## Tuning the density of LuTaO4 (P-4m2) by pressure

At which pressure does the density of LuTaO4 (P-4m2) reach 10.514 g/cm³, within 0.030 g/cm³? Calculations with PBEsol in ABINIT answer this. Calculations can be done at 0, 3, 6 and 12 GPa and at no other setting.

The search begins at 6 GPa, with a result of 10.650 g/cm³. It is known that pressure raises the density. With the current value too high, the search continues at 3 GPa, which yields 10.503 g/cm³. This agrees with 10.514 g/cm³ to within the tolerance, and the search is complete.